### Finding the biaxial strain in the plane normal to [001] that gives SnTe (rock salt) the wanted volume per atom

At what biaxial strain in the plane normal to [001] does SnTe (rock salt) reach a volume per atom of 33.24 Å³, within 0.10 Å³? To find out, I run calculations with PBE in the unnamed code. The setup allows runs at -2.5, -2, -1.5, -1, -0.5, 0, +0.5, +1, +1.5, +2, +2.5 and +3 %, with no settings in between or beyond these.

First run: at 0 %, the value is 32.91 Å³. The value so far is too low. Since stretching a crystal usually gives it more volume, the next run moves to +2.5 %, which gives 34.52 Å³. A straight line through the last two runs reaches the target at about +0.51 %. The nearest available setting is +0.5 %, which gives 33.23 Å³. With this result inside the tolerance, the search is complete after three runs.